One candidate at a time, MACE-MPA-0 calculations in MACE give the transverse speed of sound of 8 crystals with the wurtzite structure until one reaches 3.4 km/s, within 0.1 km/s. Earlier calculations give the volume per atom of each candidate:

```
candidate	volume per atom (Å³)
SiGe	21.87
InN	16.17
InSb	36.09
InBi	39.30
SiC	10.62
InAs	29.74
ZnSe	23.81
InP	26.68
```

For crystals with the wurtzite structure, a larger volume per atom has mostly come with a lower transverse speed of sound in earlier results, and the choice uses this. First up: InAs. Result: 2.0 km/s. The last result is below the target, so the search moves to a smaller volume per atom. SiGe, with 21.87 Å³, gives 3.5 km/s. Done in two runs: this crystal is the one that was looked for.